A volume per atom of 16.191 Å³, within 0.020 Å³, is targeted for Ti3TaSi2Ge2 (Pmmm) by varying the strain along [010] under uniaxial stress. All runs were made in VASP 6.6.1 with PBE. It should be kept in mind that calculations are possible at 0, +1.5, +3 and +4.5 % and at no other settings.

Starting at 0 %, the result is 15.758 Å³. The value so far is too low. Since stretching a crystal usually gives it more volume, the next run uses +3 %, which gives 16.044 Å³. A straight line through the last two runs reaches the target at about +4.5 %. The nearest available setting is +4.5 %, which gives 16.198 Å³. The target of 16.191 Å³ is thus met within tolerance, and the search stops here.